**Selecting among point defects in crystals that contain sulfur by change in volume per atom**

Among 14 point defects in crystals that contain sulfur, one with a change in volume per atom of 3.264 %, within 0.200 %, is sought. Calculations use PBE+D3(BJ) in VASP 6.6.1, one candidate per run. The table lists the distance to the site's neighbours of every candidate, taken from earlier calculations.

```
candidate   crystal structure                                                                 defect  mean distance to neighbours (Å)
ZrSnSeS3                 P3m1                                             Cl-doped, cell of 24 atoms                           2.7633
TaMo3S8                  Imm2                                                               12.5% Sb                           2.8364
Se5S                       C2                                              P-doped, cell of 36 atoms                           2.2464
MgAl2Se2S2               R-3m   Au-doped, −2.4% biaxial strain in the (0001) plane, cell of 28 atoms                           2.5778
VWS4                    P-6m2                                              P-doped, cell of 24 atoms                           2.4225
Ga3InSe2S2               P3m1                                                                 25% Br                           2.7618
NbW2MoS8                P-6m2                                             As-doped, cell of 36 atoms                           2.5525
ZrSn2Se5S                P3m1                                             Bi-doped, cell of 36 atoms                           2.8296
BiSBr                    Pnma                                             Cd-doped, cell of 24 atoms                           2.7587
Al2SeS                  P-6m2  Sb-doped, −2.25% biaxial strain in the (0001) plane, cell of 32 atoms                           2.6712
TaNbSe2S2                P3m1                                             Cl-doped, cell of 24 atoms                           2.5850
WSnSe2S2                 P3m1                                              V-doped, cell of 24 atoms                           2.4799
MoSeS                   P-3m1                                             Cl-doped, cell of 24 atoms                           2.4896
MoS2                 P6_3/mmc                                             In-doped, cell of 24 atoms                           2.5421
```

For point defects in crystals that contain sulfur, earlier results link a larger distance to the site's neighbours to a larger change in volume per atom in most cases. This trend guides which candidate comes next.

The search starts with Cl-doped MoSeS: change in volume per atom is -0.176 %.

The value is too low. TaMo3S8 with 12.5% Sb, whose distance to the site's neighbours is larger at 2.8364 Å, gives 3.345 %.

With this result inside the tolerance, this crystal is the answer. The search ends.